Which of the films with (11-20) faces that contain carbon meets the work function requirement

Out of 11 films with (11-20) faces that contain carbon, one with a work function of 3.61 eV is wanted, within 0.06 eV. The work function of each candidate is calculated separately, with PBE in VASP 6.6.1.

From earlier calculations, the mean nearest-neighbour distance is already known for each candidate. The values are as follows.

```
candidate	crystal structure	film	mean nearest-neighbour distance (Å)
Ti2CN(11-20)	R-3m	9.1 Å	2.0623
Ta2Nb2CN3(11-20)	P3m1	7.5 Å	2.1377
SiC3(11-20)	R3m	8.5 Å	1.5901
TaWCO(11-20)	P3m1	4.5 Å	1.9667
Ta2SeC(11-20)	P-6m2	6.4 Å	2.2465
Si2GeC(11-20)	P3m1	5.3 Å	1.9949
ZrHfC2(11-20)	R-3m	8.3 Å	2.2533
HfTiC2(11-20)	R-3m	6.4 Å	2.0625
ZrTiC2(11-20)	R-3m	9.6 Å	2.1258
Nb2C(11-20)	CdI2 type	4.7 Å	2.1002
SiSnC2(11-20)	P3m1	5.0 Å	1.9049
```

Earlier results for films with (11-20) faces that contain carbon show that those with a larger mean nearest-neighbour distance mostly have a smaller work function. This guides the choice of candidates.

We start with HfTiC2(11-20), which gives 3.40 eV. Since the value is too low, the next choice is Si2GeC(11-20), with a smaller mean nearest-neighbour distance of 1.9949 Å. The result is 5.11 eV. From the last two results, a straight line reaches the target at a mean nearest-neighbour distance of roughly 2.0542 Å. The remaining candidate closest to this is Ti2CN(11-20), at 2.0623 Å, and it gives 3.63 eV. With this result, the search for a crystal near 3.61 eV is complete.